Goal: find among 11 crystals that contain aluminium a crystal whose formation energy is -0.862 eV/atom, within 0.040 eV/atom. Each candidate was calculated separately with PBE in GPAW 26.7.0. Values of mean nearest-neighbour distance for all candidates were available from earlier calculations:

| candidate | structure | mean nearest-neighbour distance (Å) |
|---|---|---|
| AlInO3 | R-3c | 1.9655 |
| Hf8AlGa3 | P422 | 2.8002 |
| TiNbAl4 | F222 | 2.7517 |
| AlIn2AsP2 | I-4m2 | 2.5110 |
| Al2Ga | I4/mmm | 2.8612 |
| NbAlC2 | P4/mmm | 2.1916 |
| GaAlN2 | P3m1 | 1.9289 |
| AlIn3 | P-6m2 | 3.1412 |
| TaAl2Ni | Heusler | 2.6782 |
| AlGa2Sb3 | Cm | 2.6883 |
| AlTlSeS | P4/mmm | 2.7964 |

For crystals that contain aluminium, earlier results indicated that the formation energy is mostly higher where the mean nearest-neighbour distance is larger. The choice was guided by this.

A first calculation for Al2Ga gave 0.023 eV/atom. The value was above the target. We moved to a smaller mean nearest-neighbour distance and took NbAlC2 (2.1916 Å), which gave -0.082 eV/atom. Since the result was too high, we chose GaAlN2, with a smaller mean nearest-neighbour distance (1.9289 Å). Its result was -0.861 eV/atom. It was within the tolerance, so this crystal was the one sought and the search stopped.